**Selection from crystals of space group I-4 by volume per atom**

Among 14 crystals of space group I-4, one with a volume per atom of 24.6 Å³, within 1.0 Å³, was sought. Each candidate was calculated in turn with CHGNet 0.3.0 in the chgnet package. Known values of the mean atomic mass for the candidates were as follows:

```
candidate   mean atomic mass (u)
SrCaScVO6                   32.0
HfSnTe4                    134.6
CdCu2SnS4                   60.8
Ga2CdTe4                   108.9
ZnGeSn2N4                   53.9
ScGaIn2N4                   50.0
In2CdTe4                   121.8
KLaZrSnO6                   48.4
LiIn2CuTe4                 101.3
MnCu2SnS4                   53.6
ScAsO4                      30.6
Cu2ZnSnS4                   54.9
GaInCu2Se4                  78.4
Al2CdTe4                    96.7
```

Among crystals of space group I-4, earlier results had shown that the volume per atom was mostly larger where the mean atomic mass was higher. The candidates were picked with this in mind.

The first candidate was Al2CdTe4, with a volume per atom of 34.5 Å³. The result was too high. Next came CdCu2SnS4, with a lower mean atomic mass of 60.8 u, which gave 21.7 Å³. Drawing a straight line through the last two results gave a mean atomic mass of about 68.9 u. GaInCu2Se4, at 78.4 u, was closest among those left and gave 24.0 Å³. This crystal met the target within the tolerance, so the search ended here.